I looked for a crystal among 11 crystals that contain copper with a volume per atom of 15.8 Å³, give or take 0.7 Å³. Each candidate was calculated in turn with PBE+D4 in CP2K.

For each candidate the mean atomic mass is already known and given here.

\begin{tabular}{lrr}
\hline
candidate & structure & mean atomic mass (u) \\
\hline
CaCuSeO & Pmmm & 49.65 \\
Cu2S & antifluorite & 53.05 \\
Cu2NCl & C2 & 44.14 \\
CuI & wurtzite & 95.22 \\
CuO & P4\_2/mmc & 39.77 \\
CuAgCl2 & P-4m2 & 60.58 \\
CdCu2 & P6\_3/mmc & 79.83 \\
Cu2AuI3 & P3m1 & 117.46 \\
Cu2Te & antifluorite & 84.90 \\
Cu2O & antifluorite & 47.70 \\
Cu2Se & antifluorite & 68.69 \\
\hline
\end{tabular}

I chose the next candidate using a trend from earlier results for crystals that contain copper: where the mean atomic mass is higher, the volume per atom is mostly larger as well.

The search starts at Cu2Te, whose volume per atom is 19.1 Å³.

Since the result is above the target, I picked Cu2Se, with a lower mean atomic mass of 68.69 u. Its result is 15.9 Å³.

This crystal fits the target within the tolerance, and I stopped the search after two runs.